Worked example: the biaxial strain in the (001) plane at which CsSnBr3 (cubic perovskite) reaches a given minimum direct gap

We wish to know the biaxial strain in the (001) plane at which the minimum direct gap of CsSnBr3 (cubic perovskite) comes to 0.51 eV, give or take 0.01 eV. Calculations with r2SCAN, carried out in VASP, will settle the question. All geometries were taken from earlier relaxations with PBEsol. We are restricted to the settings 0, +0.8, +1.6 and +2.4 %, since runs are possible at these and at no others.

We begin at +0.8 % and obtain 0.57 eV.

Too high so far. To learn which way the value moves, we add a run at 0 %, which yields 0.51 eV. This meets the target of 0.51 eV within the tolerance, and the search ends after two runs.